## Finding the biaxial strain in the (0001) plane at which NiO (R-3m) reaches a target mean nearest-neighbour distance

Target: a mean nearest-neighbour distance of 2.105 Å for NiO (R-3m), within 0.001 Å. Setting to vary: biaxial strain in the (0001) plane. Each value is calculated with PBE in VASP. The available settings are -1.5, 0, +1.5 and +3 %. No other values can be run.

First run: -1.5 %. Result: 2.087 Å. The value so far is too low. Since stretching a crystal usually moves its atoms apart, the next setting is 0 %. It gives 2.096 Å. The linear estimate from the last two runs is about +1.5 %. We take +1.5 %, the closest available setting. The result is 2.105 Å. This meets the target of 2.105 Å. The search took three runs.

The table sums up the runs. The rows follow the order of calculation.

```json
[
  {"strain (%)": -1.5, "mean nearest-neighbour distance (Å)": 2.087},
  {"strain (%)": 0, "mean nearest-neighbour distance (Å)": 2.096},
  {"strain (%)": 1.5, "mean nearest-neighbour distance (Å)": 2.105}
]
```